We want an electron affinity of 2.700 eV for MgZnO2 (I4_1/amd), within 0.010 eV. The setting to change is the thickness of a film with (001) faces. All runs are HSEsol calculations in VASP. We did not relax the structures again. They had been relaxed with r2SCAN before. The available settings are 4.3, 6.4, 8.5 and 10.6 Å. Runs at any other setting are not possible.

At 8.5 Å, the first run gives 2.646 eV. Too low. With only one point, the direction is unclear. A run at 6.4 Å gives 2.694 eV. That is within the tolerance, so the search stops here.